### Screening of crystals of space group R3m by density

The task is to find which of 8 crystals of space group R3m has a density of 4.8 g/cm³, within 0.2 g/cm³. The density is calculated for one candidate at a time with r2SCAN in the unnamed code.

The following table gives the known mean atomic mass of each candidate.

```
candidate    mean atomic mass (u)
HgSnCO                       86.8
Fe3PO7                       28.2
In2B2SbAsN2                  59.5
MnCu4Sn                      71.3
NbAlC                        44.0
Zn4CdSe2S3                   62.8
ZnInAsSe                     83.5
In2Au2SnSb                  144.0
```

Earlier results for crystals of space group R3m show that those with a higher mean atomic mass mostly have a higher density. This trend guides the choice of candidates here.

The search began with In2Au2SnSb. Its density came out as 9.6 g/cm³. As the value is too high, the search moved to a lower mean atomic mass, choosing Zn4CdSe2S3 (62.8 u). The calculation gave 4.8 g/cm³. The result matches the target of 4.8 g/cm³, so this is the crystal that was looked for. The search took two runs.